For GaAlN2 (P3m1), the static permittivity depends on the share of Ga replaced by In. Runs with r2SCAN in the unnamed code are used to find where it equals 8.96, within 0.06. Calculations can be run only at the settings 0, 33.3, 66.7 and 100 %.

At 66.7 %, the calculation yields 9.69. The first result is too high. A second run at 0 % is needed to see the trend, and it gives 8.94. The tolerance is satisfied. The search therefore ends.